# Finding the right thickness of a film with (11-20) faces for a chosen electron affinity in ZnHg2SeS2 (P3m1)

We look for the thickness of a film with (11-20) faces that gives ZnHg2SeS2 (P3m1) an electron affinity of 3.8 eV, within 0.1 eV. Each run is an HSE06+D4 calculation in the unnamed plane-wave code. A separate method, PBE, was used earlier to relax the crystal structures. Runs were possible at a fixed set of settings only. These were 4.2, 6.2, 8.3 and 10.4 Å.

We start at 10.4 Å. The result is 4.5 eV. With 8.3 Å, the value is 4.4 eV. This setting comes next because the first run, at one end of the range, gave a value that was too high. Only one side was left to try. The change helped but fell short. A run further along, at 4.2 Å, gives 3.9 eV. That meets the target of 3.8 eV, so the search is over.

Here are all the runs from this search, in the order they were carried out.

\begin{tabular}{lr}
\hline
thickness (Å) & electron affinity (eV) \\
\hline
10.4 & 4.5 \\
8.3 & 4.4 \\
4.2 & 3.9 \\
\hline
\end{tabular}